The task is to find, among 11 crystals of three elements, a crystal whose effective hole mass is 1.22 mₑ within 0.04 mₑ. Each candidate is calculated in turn with PBE+D3(BJ), using the unnamed plane-wave code. Table: band gap for each candidate, taken from earlier calculations.

| candidate | band gap (eV) |
|---|---|
| GaInSe2 (Pm) | 0.474 |
| In8Se7S (Cm) | 0.339 |
| Au2IBr (I4_1md) | 1.702 |
| ScNbS4 (I-4) | 1.633 |
| SiGeP2 (Cm) | 0.346 |
| ZrPbN2 (P3m1) | 0.898 |
| MoTeSe (P-6m2) | 0.588 |
| ZnSn3O4 (I4mm) | 1.292 |
| W3MoO8 (Imm2) | 0.735 |
| In2SeS (P-3m1) | 0.555 |
| WTeS (Cm) | 0.889 |

Earlier results hold a useful trend for crystals of three elements. Their effective hole masses mostly rise with their band gaps, so a larger band gap points to a larger effective hole mass, and this guides the choice.

Starting with ZrPbN2, the effective hole mass comes out as 0.72 mₑ. This is too low, so the next candidate has a larger band gap: ScNbS4, at 1.633 eV. It gives 2.31 mₑ. From a straight line through the two latest results, the target lies at a band gap of roughly 1.129 eV. We take ZnSn3O4, with 1.292 eV, and obtain 1.20 mₑ. This crystal is the one sought, and the search ends.